Which strain along [010] under uniaxial stress gives NbW (Cmmm) a volume per atom of 17.087 Å³? A deviation of up to 0.007 Å³ is accepted. The volume per atom is calculated with optB88-vdW in CP2K 2026.2. Only -1.5, -0.75, 0, +0.75 and +1.5 % are open to calculation.

At +0.75 %, the result is 17.050 Å³. Current value: too low. Because stretching a crystal usually gives it more volume, we move to +1.5 %. Result: 17.084 Å³. This is within the tolerance. The search ends.